The question is at which pressure the density of Ti2TaCu3 (P3m1) reaches 9.597 g/cm³, within 0.050 g/cm³. I answered it with EAM calculations in LAMMPS. We can only run the calculations at 0, 5, 10 and 15 GPa.

Run one, at 0 GPa: 8.544 g/cm³. The value so far is too low. Since pressure raises the density, the next run was 10 GPa, which gave 9.304 g/cm³. The last two runs give a linear estimate of about 13.9 GPa. The next run is at 15 GPa, the nearest setting, and gives 9.625 g/cm³. That is within the tolerance of the target, so the search ends here.

For reference, the full list of runs, oldest first:

```
pressure (GPa)	density (g/cm³)
0	8.544
10	9.304
15	9.625
```